We look for a crystal with a reflectance at 589 nm of 14.57 %, within 0.90 %, among 14 crystals with the cubic perovskite structure. Each candidate is calculated separately with r2SCAN, using VASP.

The table below gives the minimum direct gap of each candidate, taken from earlier calculations.

```
candidate	minimum direct gap (eV)
ZrGeO3	2.098
LaAlO3	4.142
PbZrO3	2.869
HfGeO3	2.162
GeSiO3	2.828
TiGeO3	2.460
LaGaO3	4.126
CsCdF3	5.261
PbTiO3	1.942
KCdF3	5.588
HfPbO3	2.929
LaYO3	2.531
LaInO3	2.666
KTaO3	3.238
```

Earlier results for crystals with the cubic perovskite structure show that those with a larger minimum direct gap mostly have a lower reflectance at 589 nm. This trend guides the choice of the next candidate.

We begin with KCdF3, for which the calculation gives 3.64 %. To raise the value toward the target, we move to a smaller minimum direct gap with LaGaO3, whose minimum direct gap is 4.126 eV. Its result is 14.22 %. This crystal is therefore the one that was looked for, and the search ends here.